Which of 12 crystals of four elements has a formation energy of -0.795 eV/atom, within 0.100 eV/atom? I calculate the formation energy with PBE in SIESTA, one candidate at a time. The table below lists the mean atomic mass of each candidate, which is already known.

<table>
<tr><th>candidate</th><th>structure</th><th>mean atomic mass (u)</th></tr>
<tr><td>Ta3GeSnC3</td><td>R3m</td><td>96</td></tr>
<tr><td>TaMoSi2Ge2</td><td>Cm</td><td>80</td></tr>
<tr><td>Ca4BrClF6</td><td>Pm</td><td>32</td></tr>
<tr><td>La2ZnNiS6</td><td>R-3</td><td>59</td></tr>
<tr><td>Al4NiPtIr2</td><td>Pm</td><td>93</td></tr>
<tr><td>TiVMoN3</td><td>P3m1</td><td>39</td></tr>
<tr><td>GaInSbP</td><td>P3m1</td><td>84</td></tr>
<tr><td>LiNiSO</td><td>R3m</td><td>28</td></tr>
<tr><td>MnCo4W3P4</td><td>Pm</td><td>81</td></tr>
<tr><td>MgScGaO4</td><td>R3m</td><td>29</td></tr>
<tr><td>Ti2NbVSe8</td><td>Pmmm</td><td>73</td></tr>
<tr><td>Sr2ZrTiO6</td><td>P4/mmm</td><td>41</td></tr>
</table>

The choice follows what earlier results show for crystals of four elements, namely that the formation energy tends to rise with the mean atomic mass. I start with GaInSbP, which gives -0.078 eV/atom. Too high, so I move to a lower mean atomic mass and pick Ti2NbVSe8 (73 u). The result is -0.843 eV/atom. This is the crystal I was looking for, so the search ends here.